Locating the share of Sb replaced by P that yields a desired density for GaSb (zinc blende)

This section locates the share of Sb replaced by P at which the calculated density of GaSb (zinc blende) equals 4.62 g/cm³, within 0.07 g/cm³. All runs use PBEsol in ABINIT. Runs can be carried out only at 0, 25, 50, 75 and 100 %, with no intermediate settings.

We start at 25 % and obtain 5.34 g/cm³. Too high, but a single point leaves the direction open, so a second run follows at 50 %. It yields 5.03 g/cm³. From a straight line through the last two runs, the target lies near 83 %. Running at the nearest setting, 75 %, yields 4.64 g/cm³. This lies within the tolerance, and the search ends after three runs.